The task: find one of 11 crystals that contain fluorine whose volume per atom is 20.26 Å³, within 0.40 Å³. We calculate candidates one by one with PBE in VASP 6.6.1. The mean atomic mass needs no new calculation. The table shows it for each candidate.

\begin{tabular}{lrr}
\hline
candidate & structure & mean atomic mass (u) \\
\hline
SnF3 & R-3 & 43.9 \\
Tm3BF & Pm-3m & 107.3 \\
AgHgF3 & cubic perovskite & 73.1 \\
B3F2 & P4mm & 14.1 \\
Li3F2 & I4/mmm & 11.8 \\
CaGeF2 & R-3m & 37.7 \\
BaAgF3 & cubic perovskite & 60.4 \\
Hf3Ta2F & P6/mmm & 152.7 \\
BeHF3 & cubic perovskite & 13.4 \\
PtF2 & Pn-3m & 77.7 \\
Lu2SiF3 & I4/mmm & 72.5 \\
\hline
\end{tabular}

Earlier data on crystals that contain fluorine show a trend. Those with a higher mean atomic mass mostly also have a larger volume per atom. We let this trend guide the search.

We start with CaGeF2. The result is 17.23 Å³.

The result lies below the target. The next candidate needs a higher mean atomic mass. We take BaAgF3 (60.4 u) and get 19.08 Å³.

We draw a straight line through the last two points. It predicts the target near a mean atomic mass of 74.9 u. The closest remaining candidate is AgHgF3 (73.1 u). Its result is 18.47 Å³.

Against expectation, AgHgF3 takes us further from the target. Other factors besides the mean atomic mass matter. We keep searching. We need a higher value, so we move to a higher mean atomic mass. PtF2 has 77.7 u and gives 19.15 Å³.

We need a higher value, so we move to a higher mean atomic mass. Tm3BF has 107.3 u and gives 20.16 Å³.

This crystal meets the target. No further calculation is needed.